The question for this entry: which of 8 crystals of space group Immm that contain sulfur has a longitudinal speed of sound of 4.05 km/s, within 0.06 km/s? We calculate the longitudinal speed of sound with PET-MAD-S 1.6 in UPET, one candidate at a time. Below is the mean atomic mass of each candidate, known before the search starts.

| candidate | mean atomic mass (u) |
|---|---|
| Ba2SrS3 | 76.4 |
| GaIn2S3 | 65.9 |
| Pb5Se4S | 138.4 |
| Y3SeS2 | 68.3 |
| Pb3Se2S | 135.3 |
| Cd5Se4S | 91.0 |
| Sn3Se2S | 91.0 |
| Cd3Se2S | 87.9 |

Earlier results tell us that for crystals of space group Immm that contain sulfur, the longitudinal speed of sound is mostly lower when the mean atomic mass is higher. That guides the choice here.

We start with Pb5Se4S, which gives 3.17 km/s.

Too low. The next candidate is Cd5Se4S, with a lower mean atomic mass of 91.0 u, and it gives 4.02 km/s.

That meets the target of 4.05 km/s within the tolerance, and the search stops here.